At what share of Cd replaced by Zn does the maximum zone-centre vibration frequency of CdTe (zinc blende) reach 159.10 cm⁻¹, to within 2.00 cm⁻¹? We answer this with calculations using r2SCAN in the unnamed plane-wave code. Only the settings 0, 25, 50, 75 and 100 % are open to calculation, and no values in between can be tried.

The search opens with a run at 50 %, which gives 168.07 cm⁻¹. Too high, then. One point says nothing about direction, so we add a run at 75 % and obtain 172.60 cm⁻¹.

A straight line through the last two runs reaches the target at about 0 %. The nearest setting available is 0 %, which gives 142.80 cm⁻¹. Since 0 % and 50 % bracket the target, the next run is at 25 %, between the two. The result is 159.98 cm⁻¹. This is within the tolerance, and the search ends here after four runs.